# Finding a crystal with the right ionisation energy among films that contain indium

Among 11 films that contain indium, we are looking for one with an ionisation energy of 5.59 eV, within 0.07 eV. We compute the ionisation energy for one crystal after another, using r2SCAN in the unnamed code. Each candidate's band gap is already known from earlier calculations, and the table collects them:

```json
[
  {"candidate": "InN(11-20)", "crystal structure": "wurtzite", "film": "9.0 Å", "band gap (eV)": 0.6},
  {"candidate": "MgHfIn2O6(11-20)", "crystal structure": "P-3m1", "film": "5.2 Å", "band gap (eV)": 2.2},
  {"candidate": "Ga2In2Te5S(010)", "crystal structure": "Cm", "film": "8.3 Å", "band gap (eV)": 1.6},
  {"candidate": "AlGa4InN6(010)", "crystal structure": "Cm", "film": "9.8 Å", "band gap (eV)": 2.1},
  {"candidate": "Al2GaInSbAs3(010)", "crystal structure": "Cm", "film": "10.4 Å", "band gap (eV)": 1.1},
  {"candidate": "AlInO3(11-20)", "crystal structure": "R3c", "film": "7.8 Å", "band gap (eV)": 2.4},
  {"candidate": "ScInCdO4(11-20)", "crystal structure": "R3m", "film": "8.5 Å", "band gap (eV)": 2.0},
  {"candidate": "InMo3Te3(0001)", "crystal structure": "P6_3/m", "film": "9.2 Å", "band gap (eV)": 0.2},
  {"candidate": "ScAl2InO6(001)", "crystal structure": "P2_1/c", "film": "5.1 Å", "band gap (eV)": 2.9},
  {"candidate": "InBPN(11-20)", "crystal structure": "P3m1", "film": "8.4 Å", "band gap (eV)": 0.7},
  {"candidate": "In2S3(11-20)", "crystal structure": "R-3c", "film": "6.6 Å", "band gap (eV)": 1.2}
]
```

For films that contain indium, earlier results suggest that a larger band gap mostly goes with a higher ionisation energy. That tells us which candidate to try.

We begin with InBPN(11-20). The calculation gives 4.94 eV.

As the result falls short of the target, Ga2In2Te5S(010), with a larger band gap of 1.6 eV, is calculated next and gives 5.63 eV.

So this crystal is the one we wanted, and we are done.